# HfGe (P-3m1): solving for the share of Ge replaced by As that yields a given distance to the site's neighbours

This search looks for the share of Ge replaced by As that brings the distance to the site's neighbours of HfGe (P-3m1) to 2.5308 Å within 0.0040 Å, using GPAW with PBE. The settings available for a run are 0, 5.56, 12.5 and 25 %, and nothing in between.

The first run, at 5.56 %, gives 2.5215 Å.

Since the result falls short and a single run shows no direction, we check 0 % as well. There the value is 2.4690 Å.

We reverse the direction of the search and run at 12.5 %. There the value is 2.5310 Å.

That is close enough to 2.5308 Å, and the search ends after three runs.